The task is to determine the strain along [0001] under uniaxial stress that brings the band gap of Li8PbO6 (R-3) to 4.83 eV ± 0.01 eV, by calculations with PBE0@PBE in GPAW. Prior to the calculations, each structure was relaxed using PBEsol. Only the settings -1.6, -0.8, 0, +0.8 and +1.6 % can be computed.

Run one is made at 0 % and gives 4.75 eV. A second point is needed, as the first is too low and says nothing about the trend. At -0.8 % the value is 4.83 eV. With the target at 4.83 eV, the result falls within the tolerance. The search therefore stops.